## Setting the mean nearest-neighbour distance of YAlO3 (cubic perovskite) by variation of pressure

Calculations with PBEsol, performed in VASP, were used to establish at which pressure the mean nearest-neighbour distance of YAlO3 (cubic perovskite) came to 1.976 Å within a tolerance of 0.003 Å. Only the settings 0, 5, 10, 15 and 20 GPa were accessible to the calculations.

The search began at 15 GPa, where the result was 1.950 Å. The current value was too low, and because pressure usually brings the atoms closer together, the search turned to the side this implied. At 5 GPa the result was 1.976 Å. The value was within the tolerance, so the search concluded after two runs.